# Searching crystals of space group P4/mmm for a wanted shear modulus

Among 13 crystals of space group P4/mmm, which one has a shear modulus close to 18.75 GPa? We accept anything within 4.00 GPa. Each run is a MACE-MPA-0+D3(BJ) calculation in MACE. Earlier calculations already give the mean nearest-neighbour distance for each candidate. The table shows them.

| candidate | mean nearest-neighbour distance (Å) |
|---|---|
| CsZr2BiO6 | 2.249 |
| ZrAl2PbO6 | 1.992 |
| CaSn3SeS3 | 2.908 |
| Ce3ZrO8 | 2.306 |
| TiPbSeO2 | 2.267 |
| Ca2ZrPbO6 | 2.247 |
| K2PtI4 | 2.923 |
| Sr2ZrPbO6 | 2.264 |
| BaSrHfTiO6 | 2.163 |
| BaCaSn2O6 | 2.205 |
| HfAl2SnO6 | 1.984 |
| Ba2ZrPbO6 | 2.294 |
| CsSnBr2Cl | 3.068 |

Here is a rule of thumb for crystals of space group P4/mmm. When the mean nearest-neighbour distance is larger, the shear modulus is mostly lower. Earlier results support this, and we use it to choose.

First up is CsSnBr2Cl, which gives 10.73 GPa. We fell short. So we pick K2PtI4, which has a smaller mean nearest-neighbour distance of 2.923 Å. The result is 6.81 GPa. With K2PtI4, we got further from the target. The rule of thumb did not hold here. The mean nearest-neighbour distance clearly is not the whole story. We fell short. So we pick CaSn3SeS3, which has a smaller mean nearest-neighbour distance of 2.908 Å. The result is 21.04 GPa. That is close enough to the target. This crystal is the one, and it took three runs to find.